**Finding the pressure that gives NiSi2 (fluorite) the Fermi velocity we want**

For NiSi2 (fluorite), we look for the pressure that brings the Fermi velocity to 6.664 ×10⁵ m/s, within 0.020 ×10⁵ m/s. Each run uses PW91 in GPAW 26.7.0. The settings we can actually compute are 0, 3, 6 and 9 GPa, and that is the full list.

The first run, at 0 GPa, gives 6.903 ×10⁵ m/s.

Starting at an end of the range, we get a value that is too high. That leaves one direction to search in. 3 GPa comes next and gives 6.789 ×10⁵ m/s.

If we draw a straight line through the last two points, it reaches the target near 6.3 GPa. We run the closest available setting, 6 GPa, and get 6.674 ×10⁵ m/s.

That falls inside the tolerance around the target, and we are done after three runs.